**Biaxial strain in the (001) plane as a handle on the strain normal to the plane of YAgTeS (Pmm2)**

At which biaxial strain in the (001) plane does the strain normal to the plane of YAgTeS (Pmm2) reach -0.875 %, to within 0.200 %? We answer this with r2SCAN calculations in GPAW 26.7.0. Keep in mind that runs can be done only at -2, -1, +1 and +2 %.

Starting at +2 %, we get -1.860 %.

The current result is too low. We know that a crystal that is stretched in a plane usually gets thinner across it, so we move to +1 %, and the value there is -0.962 %.

This meets the target of -0.875 % within the tolerance, so no further runs are needed. In total the search took two runs.